Which of 12 crystals that contain tin has a band gap of 3.64 eV, within 0.10 eV? We calculate the band gap for one candidate at a time, using PBE in ABINIT. Below is the volume per atom of each candidate. These numbers are from earlier calculations.

\begin{tabular}{lrr}
\hline
candidate & structure & volume per atom (Å³) \\
\hline
HfGe2SnO8 & C222 & 12.54 \\
SiSn2Pb & Pmm2 & 33.88 \\
SiSn7 & P3m1 & 34.53 \\
NaLiSn4O6 & P-3m1 & 16.25 \\
Zr2TiSnO8 & I-4m2 & 13.05 \\
CsKSnH6O6 & R3 & 12.35 \\
TiSnO3 & cubic perovskite & 12.28 \\
Ba2ZrSnO6 & Fm-3m & 14.86 \\
GeSnS2 & P4/mmm & 22.69 \\
ZrHf2SnO8 & I-42m & 11.54 \\
SiSn & R3m & 27.94 \\
CsRbSn4Br5Cl5 & P1 & 34.90 \\
\hline
\end{tabular}

The choice was guided by earlier results for crystals that contain tin. In that group, those with a larger volume per atom mostly have a smaller band gap. The search begins with NaLiSn4O6. Its band gap is 0.00 eV. Since the result is too low, we look for a smaller volume per atom. ZrHf2SnO8 has 11.54 Å³. Its result is 3.59 eV. This result is within the tolerance, so the search is over. This is the crystal we wanted.